## Exercise: screening crystals that contain iron by density of states near the Fermi level

Calculations with PBE in CP2K, one candidate at a time, are used to find which of 16 crystals that contain iron has a density of states near the Fermi level of 0.228 states/eV per atom, within 0.030 states/eV per atom. Before the search, we gather the mean nearest-neighbour distance of each candidate from earlier calculations into a table.

| candidate | structure | mean nearest-neighbour distance (Å) |
|---|---|---|
| LaFe2Ge2 | I4/mmm | 2.5379 |
| BaFe2AsP | I4mm | 2.4726 |
| LaFeAsO | P4/nmm | 2.3641 |
| CaFe2As2 | I4/mmm | 2.4885 |
| TiFeO3 | R-3 | 1.9333 |
| LaFeSi | P4/nmm | 2.5678 |
| GaFe3 | Fm-3m | 2.5142 |
| NbFeSn2O6 | P4/mmm | 2.1273 |
| Fe2NiPt | I4/mmm | 2.6240 |
| MnFeB | Fmmm | 2.1594 |
| MnFe2Pt | I4/mmm | 2.5804 |
| FeNiB2 | Amm2 | 1.9613 |
| FeCoB2 | Pmn2_1 | 1.9602 |
| CaFe2PbO6 | P4/mmm | 2.0698 |
| FeCo2SnC | P4/mmm | 2.0915 |
| MnFePd | P3m1 | 2.6259 |

Earlier calculations on crystals that contain iron show that the density of states near the Fermi level mostly increases with the mean nearest-neighbour distance. This rule, which we apply only to crystals that contain iron, guides the choice.

We start with MnFePd. The calculation gives 0.750 states/eV per atom.

We are above the target, so we move to CaFe2PbO6, with a smaller mean nearest-neighbour distance of 2.0698 Å. Its result is 0.206 states/eV per atom.

This is the crystal we were looking for, so the search ends after two runs.